I want to know at which thickness of a film with (11-20) faces the ionisation energy of AlIn3P4 (P3m1) comes to 5.70 eV, within 0.02 eV. To find out, I run PBEsol calculations in VASP. The settings at which I am able to carry out runs are 4.1, 6.1, 8.1 and 10.2 Å.

I begin at 10.2 Å, which gives 5.39 eV. My first run used a setting at the end of the range, and its value came out too low. Only settings on one side remain, so I try 8.1 Å next, which gives 5.51 eV. The direction was right and the step too small. At 6.1 Å, further on, the value is 5.56 eV. Going in the same direction, I try 4.1 Å next, since the last step did not go far enough. It gives 5.71 eV. This is within the tolerance, so the search ends here.